The question is at which pressure the mean nearest-neighbour distance of TaVS5 (Pmm2) reaches 2.284 Å, within 0.003 Å. I answered it with calculations using LDA in VASP. As for the grid, it covers 0, 3, 6 and 9 GPa and nothing in between, since no other settings could be run.

Starting at 6 GPa, the result is 2.245 Å.

Here the physics helps: pressure usually brings the atoms closer together. With the current value too low, the search moves to 0 GPa, giving 2.283 Å. That matches 2.284 Å within tolerance, so the search is done.